Among 11 crystals that contain hafnium, one with a band gap of 2.746 eV, within 0.100 eV, is to be found. Candidates are calculated one at a time with PBE in CP2K. A separate PBEsol relaxation preceded these calculations. Known in advance for all candidates is the mean atomic mass, given in the following table.

```json
[
  {"candidate": "ZrHf3Nb4N8 (P-6m2)", "mean atomic mass (u)": 69},
  {"candidate": "HfSi2 (Fddd)", "mean atomic mass (u)": 78},
  {"candidate": "Hf3TiO8 (P-4m2)", "mean atomic mass (u)": 59},
  {"candidate": "Mg4HfGeO8 (P3m1)", "mean atomic mass (u)": 34},
  {"candidate": "Hf2TiSiO8 (P2)", "mean atomic mass (u)": 47},
  {"candidate": "RbHf2PCl6 (P4/mmm)", "mean atomic mass (u)": 69},
  {"candidate": "ZrHfTa2O8 (I-4)", "mean atomic mass (u)": 63},
  {"candidate": "ZrHfO4 (C2)", "mean atomic mass (u)": 56},
  {"candidate": "HfTiO4 (P2_12_12)", "mean atomic mass (u)": 48},
  {"candidate": "Zr2HfNbSi4 (Pmm2)", "mean atomic mass (u)": 71},
  {"candidate": "Hf3TiO8 (C222)", "mean atomic mass (u)": 59}
]
```

Earlier results for crystals that contain hafnium show that those with a higher mean atomic mass mostly have a smaller band gap. This was used to guide the choice.

Zr2HfNbSi4 is calculated first. Its band gap comes out as 0.000 eV.

The result is too low, so a crystal with a lower mean atomic mass is taken next: HfTiO4, with 48 u. It gives 2.732 eV.

This crystal meets the target. The search was completed in two runs.